Using PBEsol in Quantum ESPRESSO, I looked for the pressure at which the volume per atom of BeO (wurtzite) equals 6.723 Å³ to within 0.030 Å³. I could only run the calculations at 0, 5, 10 and 20 GPa, so the answer has to come from those settings.

At 0 GPa, the result is 6.880 Å³.

So far the value was too high. It is well established that pressure lowers the volume per atom, so the next setting to try was 10 GPa, and it gave 6.596 Å³.

A straight line through the last two runs reaches the target at about 5.5 GPa. The nearest setting available is 5 GPa, and it gives 6.731 Å³.

That result lies within the tolerance, so three runs were all it took.